### Setting the lattice parameter c of HfWTeS3 (P3m1) by adjusting the pressure

This page records a search for the pressure at which the lattice parameter c of HfWTeS3 (P3m1) comes to 12.06 Å, with a tolerance of 0.01 Å. All runs use PBE+D3(BJ) in GPAW 26.7.0. The set of possible runs is fixed: 0, 0.5, 1, 1.5 and 2 GPa.

We start at 0 GPa, which gives 12.20 Å. The value so far is too high. Since pressure usually shortens the lattice parameters, the next run moves to 1 GPa, which gives 12.06 Å. That is within the tolerance, and the search is complete.